# Reaching a chosen volume per atom in TiSn3O8 (Immm) by adjusting strain along [100] under uniaxial stress

At which strain along [100] under uniaxial stress does the volume per atom of TiSn3O8 (Immm) reach 12.11 Å³, within 0.01 Å³? To answer this, calculations with PBE in the unnamed code are run at several settings. Runs can be made at -4.5, -3, -1.5 and 0 %, but not at values in between or beyond these.

The first run, at -3 %, gives 12.00 Å³.

The result up to this point is too low. It is known that stretching a crystal usually gives it more volume, so the setting has to be shifted accordingly, and with 0 % the calculation gives 12.11 Å³. That is within the tolerance around the target of 12.11 Å³, which brings the search to an end.